## Search among crystals of space group P4/mmm for a set effective electron mass

There are 10 crystals of space group P4/mmm. We need one with an effective electron mass of 0.424 mₑ within 0.010 mₑ. Each candidate is run separately with PBEsol in VASP 6.6.1. The table lists the band gap for each candidate, from earlier calculations.

```
candidate	band gap (eV)
SrHf2ZnO6	0.35
Rb2CaZnF6	4.67
Ba3Zr2SnO9	2.72
KBaI2Br	3.21
SrCaSn2O6	1.49
SrSc2ZrO6	1.38
HfTiGe2O6	1.21
YAlF6	6.54
YScAl2N4	0.37
Rb2CdPbCl6	0.94
```

In earlier results for crystals of space group P4/mmm, band gap and effective electron mass mostly rise together. A larger band gap points to a larger effective electron mass. The next candidate is picked on that basis.

Rb2CaZnF6 is calculated first and gives 0.547 mₑ.

Too high, so we look for a smaller band gap. KBaI2Br has 3.21 eV. It gives 0.425 mₑ.

This crystal fits the target 0.424 mₑ. The search ends here, after two runs.